Goal: a lattice parameter c of 5.7303 Å (tolerance 0.0030 Å) for Al5GaAs6 (Pmm2), by adjusting the pressure. Method: PET-OMat-S in UPET 0.3.1. The available settings are limited to 0, 0.5, 1 and 2 GPa, and I have no runs at any other value.

I began with a run at 0.5 GPa, which gave 5.7174 Å. The value so far is too low. Since pressure usually shortens the lattice parameters, I moved to 0 GPa, which gave 5.7316 Å. The result lies within the tolerance of the target, so no further runs are needed. I estimate by interpolation that exactly 5.7303 Å is reached at about 0.046 GPa.